# Finding the share of As replaced by Sb at which Al3As2P (Cm) reaches a target mean nearest-neighbour distance

This search varies the share of As replaced by Sb for Al3As2P (Cm) until its mean nearest-neighbour distance comes within 0.005 Å of 2.503 Å. Each run uses r2SCAN in VASP 6.6.1. Runs are possible only at 0, 25, 50, 75 and 100 %.

The first try uses 0 % and yields 2.408 Å. The first run uses the setting at one end of the range and gives a value that is too low. Only settings on one side remain, so 50 % comes next. It gives 2.443 Å. The last step helped but did not go far enough. We push on to 75 %, which gives 2.462 Å. The change points the right way but falls short. We continue to 100 % and get 2.500 Å. This lies within the tolerance, so the search ends after four runs.